## Selection of crystals of the NiAs type that contain nitrogen by formation energy

The search seeks, among 8 crystals of the NiAs type that contain nitrogen, one with a formation energy of −1.2956 eV/atom to within 0.0700 eV/atom, calculating each candidate in turn with PET-MAD-S 1.6 in UPET 0.3.1. The table lists the known mean atomic mass of every candidate.

<table>
<tr><th>candidate</th><th>mean atomic mass (u)</th></tr>
<tr><td>YN</td><td>51.46</td></tr>
<tr><td>InN</td><td>64.41</td></tr>
<tr><td>TaN</td><td>97.48</td></tr>
<tr><td>VN</td><td>32.47</td></tr>
<tr><td>TiN</td><td>30.94</td></tr>
<tr><td>TcN</td><td>55.50</td></tr>
<tr><td>WN</td><td>98.92</td></tr>
<tr><td>AlN</td><td>20.49</td></tr>
</table>

For crystals of the NiAs type that contain nitrogen, earlier results indicate that the formation energy mostly rises with the mean atomic mass: a higher mean atomic mass usually means a higher formation energy. This informs the selection. The first candidate, TcN, gives a formation energy of −0.0151 eV/atom. Too high, so the search turns to a lower mean atomic mass, choosing TiN (30.94 u), which gives −1.9051 eV/atom. A straight line through the last two results puts the target at a mean atomic mass of about 38.86 u. Of those left, VN comes nearest (32.47 u) and gives −1.2557 eV/atom. This crystal meets the criterion, and the search concludes after three runs.